## Finding a crystal with a chosen band gap among crystals that contain gallium

Among 10 crystals that contain gallium, one with a band gap of 0.562 eV is wanted. Results within 0.050 eV count as a match. The band gap comes from PBEsol+D3 calculations in SIESTA, done for one candidate after another. These calculations start from structures that had already been relaxed with PBE+D3(BJ).

For all candidates, the mean atomic mass is already available. The following table lists it.

```
candidate,mean atomic mass (u)
ZnGa2S4 (spinel),47.58
Ga2TeSe (P-6m2),86.50
Ga2TeSe (R3m),86.50
ZnGa2S4 (I-4),47.58
GaTe (P-6m2),98.66
Ga4Se3S (P3m1),68.48
Ga3TlGe4Te4 (Cm),101.21
Ga2TeSe (P3m1),86.50
GaIn2Se2S (Cm),81.56
Ga4Se3S (P-6m2),68.48
```

The choice of candidate follows earlier results. For crystals that contain gallium, the band gap mostly falls as the mean atomic mass rises. The search begins with GaTe. Its band gap is 0.257 eV. This result is too low. So the next candidate should have a lower mean atomic mass. I chose Ga2TeSe (P-6m2), with a mean atomic mass of 86.50 u. It gives 0.000 eV. The result for Ga2TeSe (P-6m2) is further from the target than before. The rule of thumb predicted the opposite. So the mean atomic mass does not explain everything. The search continues from here. Since the value is too low, the search moves to a lower mean atomic mass. The next candidate is Ga4Se3S (P3m1), with 68.48 u. It gives 0.907 eV. I drew a straight line through the last two results. It meets the target at a mean atomic mass of roughly 75.33 u. GaIn2Se2S is nearest to this, with 81.56 u, and gives 0.570 eV. The target of 0.562 eV is met within the tolerance. The search over crystals took four runs.